The density of Ti2Al3RhRu4 (P4mm) is to be brought to 8.52 g/cm³, within 0.01 g/cm³, by varying the biaxial strain in the (110) plane. Each run is a PBEsol calculation in VASP. Runs are possible only at the following settings: -2.25, -1.5, -0.75 and 0 %.

The search starts at 0 %, which gives 8.36 g/cm³.

The result so far is too low. As stretching a crystal usually lowers its density, the search moves to -0.75 %, which yields 8.44 g/cm³.

By a straight line through the last two points, the target lies at about -1.50 %. -1.5 % is nearest and gives 8.52 g/cm³.

That is within the tolerance. The search stops here, after three runs.